The task is to find, among 12 crystals of space group P4mm, one with a net spin moment per atom of 1.81 μB ± 0.07 μB. Candidates are calculated one after another with PBE in SIESTA 5.4.2. Before these calculations, the crystal structures had been relaxed with PBEsol.

The table below summarises the density of states near the Fermi level for each candidate, taken from earlier calculations.

| candidate | DOS within 0.2 eV of the Fermi level (states/eV per atom) |
|---|---|
| CoNiBi2O6 | 0.5 |
| Fe2Co3Pt3 | 0.8 |
| Fe3CoNiPt | 0.9 |
| TiVMnCo | 0.8 |
| Fe2Co3Pd3 | 0.8 |
| Al3CoNiRh | 0.4 |
| Fe3Ag3Sb2 | 0.5 |
| MnFeCoPt | 0.7 |
| CoNiAs2O6 | 0.4 |
| CoNiPdPt | 1.1 |
| AlGaCoPd | 0.4 |
| Fe2Ni3Pt3 | 0.8 |

In earlier results for crystals of space group P4mm, those with a higher density of states near the Fermi level mostly also had a larger net spin moment per atom. This trend is used to decide which candidate to try next.

The first candidate is Fe3Ag3Sb2, with a net spin moment per atom of 0.91 μB.

The value is too low. We move to a higher density of states near the Fermi level and take Fe2Co3Pt3 (0.8 states/eV per atom), which gives 1.48 μB.

The value is too low, so the search turns to a higher density of states near the Fermi level: Fe3CoNiPt, at 0.9 states/eV per atom, gives 1.83 μB.

That is within the tolerance, so this is the crystal the search was meant to find.